# Selection by mean nearest-neighbour distance among crystals of space group Pa-3 that contain selenium

Among 10 crystals of space group Pa-3 that contain selenium, a crystal with a mean nearest-neighbour distance of 2.487 Å is sought, within a tolerance of 0.005 Å. Each candidate is calculated in turn, with PBE in GPAW. As a guide, the mean atomic mass of each candidate is tabulated below.

| candidate | mean atomic mass (u) |
|---|---|
| CoSe2 | 72 |
| OsSe2 | 116 |
| HgSe2 | 120 |
| CuSe2 | 74 |
| RhSe2 | 87 |
| PdSe2 | 88 |
| RuSe2 | 86 |
| IrSe2 | 117 |
| SnSe2O6 | 41 |
| NiSe2 | 72 |

Among crystals of space group Pa-3 that contain selenium, a higher mean atomic mass has in earlier results mostly gone with a larger mean nearest-neighbour distance, and the selection is made accordingly. For RhSe2, the first candidate, the calculation gave 2.532 Å. Too high. Following the rule of thumb, RuSe2 was chosen next for its lower mean atomic mass of 86 u, and it gave 2.494 Å. The result exceeds the target. The next candidate is therefore CuSe2, whose mean atomic mass is lower at 74 u. Its result was 2.444 Å. The search ends here without a match. On the results so far and the rule that guided the search, the wanted crystal should have a mean atomic mass between 74 u and 86 u, yet none of the untried candidates falls in that range. The closest result was that of RuSe2, at 2.494 Å.